We calculate the density of states near the Fermi level of 16 crystals of space group P4/mmm that contain cobalt one after another, with LDA in SIESTA, until one lands within 0.030 states/eV per atom of 0.678 states/eV per atom. All structures were relaxed with PBEsol before these calculations.

Already known for each candidate is the mean atomic mass, listed here:

| candidate | mean atomic mass (u) |
|---|---|
| Al2CoRu | 53.5 |
| K2MnCoF6 | 30.6 |
| AlCo2Cu | 52.1 |
| Al4Co4NiRu | 50.3 |
| Co7Cu | 59.5 |
| Fe6CoGe | 58.3 |
| Al2CoAg | 55.2 |
| Co2NiIr | 92.2 |
| TiAlCo2 | 48.2 |
| FeCo7 | 58.5 |
| CoCu6Pt | 79.4 |
| FeCo6Sb | 66.4 |
| Mn2CoNi | 56.9 |
| SrCoCO2 | 38.1 |
| Ta4Co4NiRu | 111.9 |
| FeCoPt2 | 126.2 |

The choice follows a trend seen in earlier results for crystals of space group P4/mmm that contain cobalt. Those with a higher mean atomic mass mostly have a higher density of states near the Fermi level.

The search begins with K2MnCoF6, whose density of states near the Fermi level is 0.547 states/eV per atom. The result falls short of the target. We move to a higher mean atomic mass and pick SrCoCO2 (38.1 u), which gives 0.704 states/eV per atom. This crystal meets the target of 0.678 states/eV per atom. The search ends after two runs.